The question here is which of 10 crystals of space group C2/m has a formation energy of -1.6535 eV/atom, within 0.0700 eV/atom. The formation energy is calculated with SevenNet-l3i5 in SevenNet, for one candidate at a time.

The mean atomic mass is already known for every candidate and is listed in the table below.

```
candidate	mean atomic mass (u)
AlIn6N7	58.14
Sc2Ge2O7	31.56
TaNbC2	74.47
NbWSi4	64.85
MgBi2O6	59.81
Li2CdGeO4	32.86
Sc5Al2N7	26.91
HfNb2C3	66.72
CdPb5Se2S4	119.55
Ta6Nb	168.37
```

Earlier results for crystals of space group C2/m show that those with a higher mean atomic mass mostly have a higher formation energy as well, and this guides the choice among the candidates.

1. We begin with Sc2Ge2O7, for which the calculation gives -2.5354 eV/atom.
2. The value is below the target, and the next candidate is therefore TaNbC2, whose mean atomic mass of 74.47 u is higher. Its result is -0.5833 eV/atom.
3. On a linear estimate from the last two results, the target corresponds to a mean atomic mass of roughly 50.95 u. The closest remaining candidate is AlIn6N7, at 58.14 u, which yields 0.1320 eV/atom.
4. Contrary to the rule of thumb, AlIn6N7 takes the result further from the target, which shows that the mean atomic mass is not the only factor at work. We continue the search all the same. Since the result exceeds the target, we turn to a lower mean atomic mass and take Li2CdGeO4, with 32.86 u, which gives -1.6397 eV/atom.

The value lies within the tolerance, so this is the crystal the search was meant to find.